Among 14 crystals that contain silicon, we seek one with a band gap of 0.9 eV, allowing a deviation of 0.2 eV. Each candidate is calculated separately with PBEsol+D3, using GPAW. The crystal structures used here had already been relaxed with PBE before these calculations were run.

The following table lists the candidates together with their mean atomic masses, which were available beforehand.

| candidate | mean atomic mass (u) |
|---|---|
| Si3GeC6 (Cm) | 22.90 |
| Si3Sb4 (P6_3/m) | 81.61 |
| SiGe2Pb3 (P3m1) | 132.49 |
| SiSb2O7 (P6_3/m) | 38.36 |
| Si4SnC5 (P3m1) | 29.11 |
| MgZnSi2N4 (Pc) | 25.24 |
| Si3GeO8 (C2) | 23.74 |
| Li2Al2SiGe3O12 (P1) | 25.29 |
| SiGeSn2O8 (Pm) | 38.84 |
| SiO2 (P6_222) | 20.03 |
| Ge2SiN4 (Cc) | 32.77 |
| Mg2SiGeN4 (Pc) | 25.67 |
| Si3N4 (P6_3/m) | 20.04 |
| MgZn3Si2Ge2N8 (P1) | 33.37 |

In earlier results for crystals that contain silicon, a smaller band gap mostly appears together with a higher mean atomic mass, and the search used this relation to decide which candidates to calculate.

The first candidate is Si3Sb4, which gives 0.0 eV. That result is too low, so the next candidate is a crystal with a lower mean atomic mass: SiGeSn2O8, whose mean atomic mass is 38.84 u. It gives 0.9 eV. That result matches the target of 0.9 eV, so this crystal is the one that was sought.